Finding the biaxial strain in the (11-20) plane at which WO3 (P6/mmm) reaches the wanted volume per atom

You want to know what biaxial strain in the (11-20) plane brings the volume per atom of WO3 (P6/mmm) to 14.7 Å³, give or take 0.1 Å³. I find out with HSE06 in VASP 6.6.1. I can run the calculations at -1, 0, +1 and +2 % and at no other settings.

The first run, at 0 %, gives 14.9 Å³.
At this point the result is too high, and stretching a crystal usually gives it more volume. That points to -1 %, and the run there gives 14.6 Å³.
This meets the target 14.7 Å³ within the tolerance, so no further runs are needed.
Interpolating between the results, I estimate exactly 14.7 Å³ at about -0.67 %.